The question was at which biaxial strain in the (001) plane the density of Pb4SeS3 (Cmmm) would come to 7.512 g/cm³, with a tolerance of 0.030 g/cm³. Calculations with PET-OMat-S in UPET were used to answer it. The available settings were -3, -1.5, 0, +1.5 and +3 %, and no runs were made at other values.

At +3 %, the first calculation gave 7.233 g/cm³. The value at that point was too low. Since stretching a crystal usually lowers its density, the next run used 0 %, which gave 7.492 g/cm³. This was within the tolerance, and the search ended there.